### Exercise: finding a target minimum direct gap among crystals that contain zinc

Which of 11 crystals that contain zinc has a minimum direct gap of 0.84 eV, to within 0.08 eV? The minimum direct gap is calculated for one candidate at a time, with PBE in VASP. The following table gives the volume per atom for each candidate, as found in earlier calculations.

\begin{tabular}{lrr}
\hline
candidate & structure & volume per atom (Å³) \\
\hline
ZnSe & P6\_422 & 21.35 \\
Cs2Zn3SeN2 & P6/mmm & 31.05 \\
Zn4S3O & P-43m & 18.00 \\
CaZnF4 & P4/mmm & 12.43 \\
Zn3CdTe4 & Amm2 & 31.16 \\
Zn2SiGeN4 & P2\_1 & 11.13 \\
NaYZnN2 & I4mm & 15.50 \\
Zn3HgSe2S2 & Cm & 23.47 \\
Zn2TeSe & P-4m2 & 26.49 \\
MgZnSe2 & Pmc2\_1 & 25.29 \\
ZnCdSe2 & P6\_3mc & 26.69 \\
\hline
\end{tabular}

Among crystals that contain zinc, a larger volume per atom has mostly gone with a smaller minimum direct gap in earlier results. This helps us decide which candidate to try.

1. First, ZnCdSe2 is calculated, giving a minimum direct gap of 0.61 eV.
2. This is too low, so the next candidate should have a smaller volume per atom: Zn2TeSe, with 26.49 Å³. It gives 0.86 eV.

This is the crystal we were looking for, so the search stops here.